LiSbS2 (P2_1/m): density against share of S replaced by Se

At which share of S replaced by Se does LiSbS2 (P2_1/m) have a density of 4.10 g/cm³, within 0.06 g/cm³? To be answered by PBE calculations in the unnamed code. Runs are available only at 0, 25, 50, 75 and 100 %.

The first calculation, at 100 %, gives 4.80 g/cm³. Result of the first run is above the target. That run already sat at the limit of the range, so the search can only move one way. 75 % gives 4.51 g/cm³. A line through the last two results gives about 40 %. Nearest setting is 50 %, result 4.21 g/cm³. Continue further, to 25 %: 3.93 g/cm³. Result: no setting qualifies. Closest is 50 % with 4.21 g/cm³. The target of 4.10 g/cm³ lies between the values for 25 % and 50 %, two neighbouring settings, and interpolating linearly between them places it at about 40 %.